Matching a prescribed maximum zone-centre phonon frequency without LO shift within a set of crystals that contain tin

The aim is a maximum zone-centre phonon frequency without LO shift of 657 cm⁻¹ (within 20 cm⁻¹) among 8 crystals that contain tin. MACE-MPA-0 calculations in MACE 0.3.16 treat one candidate at a time.

Below, the candidates are listed with their known mean atomic mass.

```
candidate    structure  mean atomic mass (u)
InAu2Sn2Pb         R3m                   159
Sr3Ti2SnO9       P-3m1                    41
VCu2Sn            Ama2                    74
TiSnSe4          I-4m2                    80
SnPb4Te2Se3        R3m                   144
SnPb3Te2Se2       C2/m                   144
Ge7Sn2Pb3         P3m1                   114
KSn2BiO6          C2/m                    58
```

Within crystals that contain tin, previous results link a higher mean atomic mass mostly to a lower maximum zone-centre phonon frequency without LO shift. The next candidate is chosen with this in mind.

The calculation for Sr3Ti2SnO9 comes first and returns 784 cm⁻¹. Next is KSn2BiO6, whose mean atomic mass of 58 u is higher. Its result is 694 cm⁻¹. Linear estimation from the latest pair suggests a mean atomic mass near 65 u, so VCu2Sn (74 u) is next, yielding 215 cm⁻¹. Combining the completed calculations with the search criterion places the mean atomic mass of the sought crystal between 58 u and 74 u. None of the untested candidates lies within this window. Among the crystals computed so far, KSn2BiO6 came closest, with 694 cm⁻¹.